To find which of 10 crystals of space group Pc that contain oxygen has a formation energy of -2.998 eV/atom within 0.030 eV/atom, I calculated the formation energy for one candidate at a time with PBEsol in VASP. From earlier calculations we already know the volume per atom of each candidate:

```json
[
  {"candidate": "ZrWO4", "volume per atom (Å³)": 10.94},
  {"candidate": "HfWN2O2", "volume per atom (Å³)": 10.72},
  {"candidate": "WMoO4", "volume per atom (Å³)": 10.99},
  {"candidate": "Na2AlGaO4", "volume per atom (Å³)": 12.81},
  {"candidate": "Nb2AsPO8", "volume per atom (Å³)": 12.97},
  {"candidate": "BeAg2SiO4", "volume per atom (Å³)": 11.08},
  {"candidate": "TaAlO4", "volume per atom (Å³)": 9.73},
  {"candidate": "Li2AlGaO4", "volume per atom (Å³)": 10.45},
  {"candidate": "KH2Cl3O", "volume per atom (Å³)": 20.77},
  {"candidate": "NbVO4", "volume per atom (Å³)": 10.82}
]
```

Earlier results for crystals of space group Pc that contain oxygen show that those with a larger volume per atom mostly have a higher formation energy. That is a useful guide when choosing the next candidate. I started with KH2Cl3O, which gives -1.073 eV/atom. That is too high, so the next candidate should have a smaller volume per atom: TaAlO4, with 9.73 Å³. It gives -3.007 eV/atom. So this crystal is the one, found after two runs.